Our task is to find, among 10 crystals of space group I-4m2 that contain nitrogen, a crystal whose elastic constant C33 is 349.02 GPa, within 10.00 GPa. Each candidate is calculated in turn with PBEsol, using VASP.

We start from values of formation energy that were already calculated for every candidate:

| candidate | formation energy (eV/atom) |
|---|---|
| AlIn2As2N | -0.0868 |
| Al4GaAs3N2 | -0.4191 |
| TiBN2Cl | -0.9311 |
| AlGa2As2N | -0.1922 |
| Al3As2N | -0.4995 |
| YSc2InN4 | -1.4203 |
| B3AsN2 | -0.3106 |
| In3SbN2 | 0.1902 |
| AlIn2AsN2 | -0.2814 |
| Y2ScInN4 | -1.3741 |

To choose the next candidate, we use a trend seen in earlier results for crystals of space group I-4m2 that contain nitrogen: where the formation energy is higher, the elastic constant C33 is mostly lower. The search opens with AlIn2As2N. Its elastic constant C33 is 103.42 GPa. Too low, then, and so the next candidate should have a lower formation energy. We take TiBN2Cl (-0.9311 eV/atom) and find 308.15 GPa. The value lies below the target. Moving to a lower formation energy, we calculate Y2ScInN4, whose formation energy is -1.3741 eV/atom, and get 324.01 GPa. Since we are below the target, we choose a crystal with a lower formation energy. YSc2InN4, at -1.4203 eV/atom, gives 348.85 GPa. That is close enough to the target of 349.02 GPa, so this crystal is our answer.